**Matching a target minimum direct gap across crystals that contain oxygen**

For 10 crystals that contain oxygen, PW91 calculations in GPAW 26.7.0 determine the minimum direct gap one crystal at a time until one matches 2.9 eV within 0.1 eV. Before these calculations, we relax all crystal structures with PBEsol. The table below lists the mean atomic mass of each candidate, which is already known.

| candidate | structure | mean atomic mass (u) |
|---|---|---|
| Ge2N2O | Cmc2_1 | 37.9 |
| SnO2 | I4_1/amd | 50.2 |
| KTi2BiO6 | Pmm2 | 44.0 |
| HfTiPb2O6 | I4mm | 73.7 |
| PbZrO3 | P4mm | 69.3 |
| ScInSi2O7 | C2 | 29.8 |
| ZnSiO3 | R32 | 28.3 |
| HfTi2GeO8 | Pmm2 | 39.6 |
| Si2GeSnO8 | C2 | 31.3 |
| Li2HIO | Pnma | 31.6 |

In earlier results, crystals that contain oxygen whose mean atomic mass is higher mostly show a minimum direct gap that is smaller. The choice of candidates relies on this.

The first candidate is PbZrO3, with a minimum direct gap of 2.6 eV. The result falls short of the target. We pick KTi2BiO6, with a lower mean atomic mass of 44.0 u, and obtain 2.9 eV. With this result inside the tolerance, the search is complete.